### Which of the crystals of space group I4/mmm has the wanted Young's modulus

Target: a Young's modulus of 150.8 GPa, within 10.0 GPa. Candidates: 13 crystals of space group I4/mmm. Each is calculated in turn with PET-OMAD-S in UPET 0.3.1.

The volume per atom of each candidate is known from earlier calculations. The table lists them.

```
candidate  volume per atom (Å³)
Zr2TaC3                   12.02
WSi2                      13.38
LaNi2P2                   14.92
V4W3                      14.13
Pb5SeS4                   26.29
Be2Pd3                    11.67
Ba2Hg                     42.48
Ta4NbC5                   10.96
BaMg2Si2                  23.25
Hf2Au                     19.84
CaCo2Ge2                  15.60
Ta3NbC4                   10.96
KCuO                      19.25
```

For crystals of space group I4/mmm, earlier results indicate that the Young's modulus is mostly lower where the volume per atom is larger. The search uses this to decide which candidate to try.

First candidate: WSi2, with 401.1 GPa. Too high, so the search moves to a larger volume per atom. BaMg2Si2 has 23.25 Å³ and gives 95.4 GPa. By a straight line through the two latest results, the target lies near a volume per atom of 21.46 Å³. Hf2Au is closest among the rest, at 19.84 Å³, and gives 114.5 GPa. Linear estimate: a volume per atom of about 13.36 Å³. Nearest remaining candidate: V4W3, with 14.13 Å³. Result: 148.3 GPa. This is the crystal searched for. The search ends.